Using PBEsol as run in VASP, calculations are performed for LaYAu2Bi4 (P4mm) at several values of the strain along [100] under uniaxial stress until its transverse strain lies within 0.1 % of -0.4 %. Only the settings -2, -1, +1 and +2 % are available for the runs.

The first calculation, at -1 %, gives 0.4 %. So far the value is too high. Since a crystal that is stretched in one direction usually shrinks across it, the next setting should lie on the side that corrects this, and +2 % was chosen. It gave -0.7 %. Drawing a straight line through the last two runs places the target near +1.2 %. The closest setting that can be used is +1 %, and there the result is -0.4 %. With this result the target of -0.4 % is met within the tolerance, and the search ends.